Screening crystals of three elements by density

Problem: which of 9 crystals of three elements has a density of 13.935 g/cm³, within 0.400 g/cm³? The density is calculated with PBEsol in VASP, one candidate at a time.

Each candidate's mean atomic mass is listed here:

| candidate | mean atomic mass (u) |
|---|---|
| TiAl2N3 (Cmcm) | 24 |
| Al2CuRu (P4mm) | 55 |
| NbRuMo2 (P4/mmm) | 96 |
| Ga3In5S8 (C2) | 65 |
| MnNi9Pt2 (P-3m1) | 81 |
| CoNiMo6 (Pm-3) | 87 |
| BaSnTe2 (R-3m) | 128 |
| HfTa2C3 (P-3m1) | 96 |
| MnFeAu2 (Pmmm) | 126 |

To choose the next candidate, use the trend seen earlier for crystals of three elements: those with a higher mean atomic mass mostly have a higher density.

The first candidate is CoNiMo6, with a density of 10.213 g/cm³.

That is too low, so a crystal with a higher mean atomic mass comes next: MnFeAu2, with a mean atomic mass of 126 u. It gives 14.061 g/cm³.

That matches the target of 13.935 g/cm³, and the search stops after two runs.